The aim here is a transverse strain of -0.548 % for Cs2MnS2 (Ibam), accurate to 0.060 %, and the setting to vary is the strain along [001] under uniaxial stress. All runs use PBE in Quantum ESPRESSO. We should keep in mind that runs can only be made at the following settings: -2, -1, +1 and +2 %.

We begin at +1 % and obtain -0.306 %.

The value so far is too high. Since a crystal that is stretched in one direction usually shrinks across it, the next setting should lie on the side this indicates, and so we take +2 %, which gives -0.588 %.

With this the target of -0.548 % is reached within the tolerance, and the search ends after two runs.